## Searching crystals that contain lithium for one with the wanted density

Here is how I searched 10 crystals that contain lithium for a density of 4.164 g/cm³, to within 0.100 g/cm³. Each candidate was calculated separately with WC in SIESTA 5.4.2. I already had the mean atomic mass for all of them:

```
candidate                  mean atomic mass (u)
LiHf2InO6 (R3)                             57.5
LiAlS2 (P3m1)                              24.5
Li2ZnCdP2 (R3m)                            42.3
Li2ZnCdF6 (R3)                             30.6
LiMgF3 (cubic perovskite)                  17.6
CaLiGa (P-6m2)                             38.9
LiCd (Fd-3m)                               59.7
Li2ZrF6 (P-31m)                            24.3
LiNbO3 (C2/m)                              29.6
Rb2LiLuCl6 (R-3m)                          56.6
```

I chose with one rule in mind: for crystals that contain lithium, earlier results show the mean atomic mass and the density mostly rise together, so a higher mean atomic mass points to a higher density.

The first candidate was LiMgF3. Its density is 2.481 g/cm³. That was too low. I tried Li2ZnCdF6 next, with a mean atomic mass of 30.6 u, which is higher, and found 4.581 g/cm³. From a linear estimate based on the last two results, the target should be near a mean atomic mass of 28.0 u. The closest remaining candidate is LiNbO3, at 29.6 u, which gave 4.087 g/cm³. That makes this the crystal I was after, matching 4.164 g/cm³ closely enough.